### Picking one of the crystals of four elements by its transverse speed of sound

I was looking for one among 14 crystals of four elements with a transverse speed of sound of 4.459 km/s, to within 0.100 km/s. Each candidate was calculated in turn in VASP 6.6.1 using BEEF-vdW. The table below lists the mean nearest-neighbour distance of each candidate, taken from earlier calculations.

| candidate | structure | mean nearest-neighbour distance (Å) |
|---|---|---|
| Ti4PdPt3Ge4 | P-43m | 2.5916 |
| TiZn2GeO6 | R3 | 1.9176 |
| MgSnPbTe3 | P3m1 | 3.1461 |
| BaYSe2F | P4/mmm | 2.7237 |
| InCuSeS | Pmm2 | 2.4356 |
| Ca6SiGeO2 | P4/mmm | 2.5683 |
| Al2CuAgTe4 | I-4 | 2.6796 |
| MgSnPbS3 | P3m1 | 2.8250 |
| AlGaIn2Sb4 | P-4m2 | 2.7709 |
| Sr2Sb2S3O2 | C2/m | 2.3577 |
| Ca2NbAlO6 | Fm-3m | 2.0747 |
| Al4Co2RhRu | I4/mmm | 2.5293 |
| MgSn3C4N8 | R-3m | 1.5437 |
| Sr2NbAlO6 | Fm-3m | 2.1110 |

Among crystals of four elements, earlier results showed mean nearest-neighbour distance and transverse speed of sound mostly moving in opposite directions: a larger mean nearest-neighbour distance usually meant a lower transverse speed of sound. This guided the choice. The first candidate was MgSnPbS3, and its transverse speed of sound came out as 2.391 km/s. That was too low, so I took a crystal with a smaller mean nearest-neighbour distance next: Ca2NbAlO6, with a mean nearest-neighbour distance of 2.0747 Å. It gave 4.915 km/s. The last two points, on a straight line, pointed to a mean nearest-neighbour distance of about 2.2103 Å. Among the remaining crystals, Sr2NbAlO6 with 2.1110 Å was closest. It gave 4.412 km/s. Since that was close enough to 4.459 km/s, this crystal was the one sought.